Among 9 crystals that contain sodium, find one with a volume per atom of 36.82 Å³ to within 0.50 Å³. Each candidate needs its own r2SCAN+rVV10 calculation in the unnamed plane-wave code. The mean atomic mass is already known for every candidate. It is listed below.

| candidate | structure | mean atomic mass (u) |
|---|---|---|
| K3NaTe2O8 | P-3m1 | 37 |
| CsNaSe | P4/nmm | 78 |
| Na2TaNbO6 | R-3 | 42 |
| NaCoO2 | R-3m | 28 |
| Na2WO4 | spinel | 42 |
| Na2GaCoO4 | C2/m | 30 |
| NaMgF3 | Pnma | 21 |
| NaY2CuS4 | Cmcm | 49 |
| Na2MoO4 | spinel | 29 |

Earlier work on crystals that contain sodium helps here. In those crystals, the volume per atom mostly rises as the mean atomic mass rises. So we pick candidates accordingly.

Our first choice is Na2MoO4. The calculation gives 13.09 Å³. The result is below the target. We move to CsNaSe, with a higher mean atomic mass of 78 u. Its result is 37.05 Å³. The search ends here. This crystal is the one.